We sought which of 10 films that contain scandium has a surface energy of 1.903 J/m², within 0.040 J/m², calculating the surface energy one candidate at a time with PET-MAD-S 1.6 in UPET. For each candidate, the table below gives the mean nearest-neighbour distance obtained in earlier calculations.

```
candidate        crystal structure    film  mean nearest-neighbour distance (Å)
Sc4AlN5(110)                I4/mmm   4.5 Å                                 2.06
Y2ScInN4(010)                   Cm   6.8 Å                                 2.14
Y2Sc3N5(010)                  Immm   4.6 Å                                 2.17
Y2ScGaN4(11-20)                R3m   4.9 Å                                 2.04
ScZn3(0001)               P6_3/mmc   4.4 Å                                 2.68
YSc2InN4(100)                I-4m2  11.5 Å                                 2.24
Sc2Pt3Si2(010)                Pbam  13.1 Å                                 2.54
YSc2AlN4(11-20)                R3m   6.3 Å                                 2.01
YSc2In2N5(010)                Imm2   4.6 Å                                 2.25
Sc4InN5(100)                  C2/m   9.2 Å                                 2.09
```

The choice among the candidates is guided by earlier results for films that contain scandium, in which a larger mean nearest-neighbour distance mostly came with a lower surface energy. The search starts with YSc2AlN4(11-20), which yields a surface energy of 2.208 J/m². With the result above the target, we turned to Sc4InN5(100), whose mean nearest-neighbour distance of 2.09 Å is larger, and found 3.498 J/m². The value for Sc4InN5(100) departs further from the target, against the expected trend, so the mean nearest-neighbour distance is evidently not the only factor. Being too high, this led us to a candidate with a larger mean nearest-neighbour distance, namely Sc2Pt3Si2(010) (2.54 Å), for which the calculation gives 1.876 J/m². As this value agrees with 1.903 J/m² within the tolerance, this is the crystal sought, and the search ends here.